The task here is to find the biaxial strain in the plane normal to [001] at which the pressure of Zr (hcp) comes to 2.4 GPa, within 0.4 GPa. We answer it by calculation with r2SCAN in the unnamed plane-wave code. Calculations are available only at the following settings: -2.39, -0.35, +0.84, +1.13, +2.16, +4.16 and +4.98 %.

The search starts at +4.16 %, where the calculation gives -4.2 GPa. It helps here to recall that stretching a crystal lowers the pressure in it. The value obtained so far is too low, so the next run uses +0.84 %, on the side this indicates, and yields -0.9 GPa.

A straight line through the last two points meets the target at about -2.48 %. The nearest available setting, -2.39 %, yields 2.7 GPa. The target of 2.4 GPa is thus met within the tolerance, and the search ends.

Taken together, the runs just described form the sequence shown in the table below.

\begin{tabular}{lr}
\hline
strain (\%) & pressure (GPa) \\
\hline
4.16 & -4.2 \\
0.84 & -0.9 \\
-2.39 & 2.7 \\
\hline
\end{tabular}